## Matching a target density of states near the Fermi level in V6GaSi (Pm-3) by varying the biaxial strain in the (001) plane

The density of states near the Fermi level of V6GaSi (Pm-3) is to be brought to 1.164 states/eV per atom, within 0.020 states/eV per atom. The required biaxial strain in the (001) plane is found by runs with PBEsol, done in GPAW. Available settings: -4.5, -3, -1.5 and 0 %. No other settings can be run.

First, -1.5 % is tried. It gives 1.504 states/eV per atom. This is too high. From one run, the direction is not known. So a second run is made at -3 %. It gives 1.331 states/eV per atom.

A straight line through the last two results points to about -4.4 %. The closest available setting, -4.5 %, gives 1.159 states/eV per atom. With this, the tolerance is met after three runs. No further runs are made.